We determine, through calculations with Stillinger-Weber in LAMMPS, the strain along [001] under uniaxial stress at which the volume per atom of Zn2SeS (P-4m2) equals 21.53 Å³ within 0.01 Å³. Because the runs could be performed only at -1.2, 0, +1.2 and +2.4 %, the search for the wanted value is restricted to these settings.

Starting at 0 %, the calculation returns 21.48 Å³.

The value so far was too low. Because stretching a crystal usually gives it more volume, the next run used +1.2 %, which gave 21.53 Å³.

The value is therefore acceptable, and the search concludes after two runs in total.